Which of 8 crystals of space group R-3m that contain fluorine has a band gap of 2.9 eV, within 0.2 eV? We calculate the band gap for one candidate at a time, with WC in Quantum ESPRESSO. Before these calculations, the structures had been relaxed with PBEsol. The table below gives the mean atomic mass of each candidate, which is known in advance.

```
candidate  mean atomic mass (u)
SrPbI2F2                  97.77
BiOF                      81.33
KHF2                      19.53
AgHF2                     36.72
BaPbF6                    57.31
BaSrI2F2                  86.12
NaHF2                     15.50
LiHF2                     11.49
```

Earlier results give a useful hint, at least for crystals of space group R-3m that contain fluorine. The mean atomic masses and band gaps mostly move in opposite directions. So a candidate with a higher mean atomic mass likely has a smaller band gap.

First up is SrPbI2F2, with a band gap of 2.4 eV.

To bring the value up, we need a lower mean atomic mass. BaSrI2F2 has 86.12 u and gives 2.2 eV.

The result for BaSrI2F2 moved away from the target, against the rule of thumb. So the mean atomic mass is not all that counts. The search goes on. To bring the value up, we need a lower mean atomic mass. BiOF has 81.33 u and gives 2.9 eV.

That matches the target of 2.9 eV. The search ends here, after three runs.